The minimum direct gap of Se (P3_221) should reach 0.334 eV within 0.008 eV. The strain along [1-100] under uniaxial stress is varied to find the point. Method: PBE+D3(BJ), program: GPAW. The choice is limited to -4.5, -3, -1.5 and 0 %. Runs at other settings are not possible.

Starting point: 0 %. Result: 0.505 eV. An extreme setting was used for the first run. The value it gave was too high. The search can only move one way from there. -1.5 % came next. It gave 0.434 eV. A straight line through the last two runs reaches the target at about -3.6 %. The nearest available setting is -3 %. It gives 0.380 eV. By a straight line through the last two results, the target lies near -4.3 %. -4.5 % is the closest setting available. It yields 0.337 eV. This lies within the tolerance. The search ends.

The runs described so far are collected in the table below, first to last.

```
strain (%)	minimum direct gap (eV)
0	0.505
-1.5	0.434
-3	0.380
-4.5	0.337
```